Using UPET with PET-OMat-S, we looked for the biaxial strain in the (001) plane at which LiInO2 (I4_1/amd) attains an in-plane stress of 2.63 GPa, accepting results within 0.40 GPa. Runs are available at -2.4, -1.2, +1.2 and +2.4 % and at no other settings.

A first run at −1.2 % returns −2.50 GPa. The value so far is too low. Since more stretching needs more tensile stress, the next run moved to +1.2 %, which gave 2.48 GPa. This is within the tolerance of the target value, so the search ends here after two runs.